For TiGeO3 (Amm2), we look for the pressure that gives a lattice parameter b of 5.477 Å, to within 0.008 Å. Each run is a PBE calculation in GPAW. Only the settings 0, 4, 8 and 16 GPa are open to calculation, and no values in between can be tried.

Our first calculation is made at 0 GPa. It gives 5.587 Å. So far the value is too high. Physics gives a clear hint here: pressure usually shortens the lattice parameters. Following that hint, we move to 4 GPa and obtain 5.521 Å.

The last two points, joined by a straight line, reach the target at about 6.7 GPa. At 8 GPa, the nearest setting, the result is 5.479 Å. The search is finished, since this value is close enough to 5.477 Å. It took three runs.